## Finding the strain along [100] under uniaxial stress that gives CoNi3O4 (P2/m) a target density

This search asks at which strain along [100] under uniaxial stress the density of CoNi3O4 (P2/m) reaches 6.742 g/cm³, within 0.005 g/cm³. Rigid-ion Morse calculations in LAMMPS 22 Jul 2025 answer it. A run is possible at -1.5, -0.75, 0, +0.75 and +1.5 %, and at no setting in between or beyond.

At 0 %, the first calculation yields 6.691 g/cm³. Because the value is too low and stretching a crystal usually lowers its density, the search chooses -1.5 % next. That run returns 6.742 g/cm³. With this result inside the tolerance, the search is complete.